### A target Debye temperature among crystals that contain chlorine

Task: among 15 crystals that contain chlorine, find one whose Debye temperature is 239 K, within 8 K. Candidates are computed one after another. We use PET-OMAD-S in UPET. The table below lists the known mean atomic mass of each candidate.

| candidate | mean atomic mass (u) |
|---|---|
| K4Cl3F (Pm-3m) | 35.22 |
| Li4I3Cl (Pm-3m) | 55.49 |
| RbCdCl3 (cubic perovskite) | 60.85 |
| K2Na3Cl5 (I4/mmm) | 32.44 |
| GeSnSbCl (Amm2) | 87.14 |
| Li6MgCl8 (Fm-3m) | 23.30 |
| Cs2InAgCl6 (Fm-3m) | 70.12 |
| BaSrCl4 (P4/mmm) | 61.12 |
| CsPbBrCl2 (P4/mmm) | 98.18 |
| Mg4PCl5 (P-62m) | 30.54 |
| CaCl2 (Pbcn) | 36.99 |
| Li3AgCl4 (Pm-3m) | 33.81 |
| Cs4GeSnICl11 (Cm) | 68.88 |
| CuRh2N2Cl2 (R3m) | 52.61 |
| NaAg3Cl4 (Pm-3m) | 61.05 |

Earlier results for crystals that contain chlorine show a pattern. Those with a higher mean atomic mass mostly have a lower Debye temperature. This guides the choice.

The first candidate is Cs2InAgCl6. Its Debye temperature comes out as 188 K. This is too low. So a crystal with a lower mean atomic mass comes next. That is CuRh2N2Cl2, with a mean atomic mass of 52.61 u. It gives 327 K. A straight line through the last two results puts the target at a mean atomic mass of about 63.70 u. Among those left, BaSrCl4 comes nearest, at 61.12 u. It gives 200 K. Draw a straight line through the last two points. It meets the target near a mean atomic mass of 58.51 u. RbCdCl3 is closest, at 60.85 u, and yields 225 K. The value is too low. We choose Li4I3Cl, whose mean atomic mass is lower, at 55.49 u. It returns 231 K. This crystal fits. The search is complete after five runs.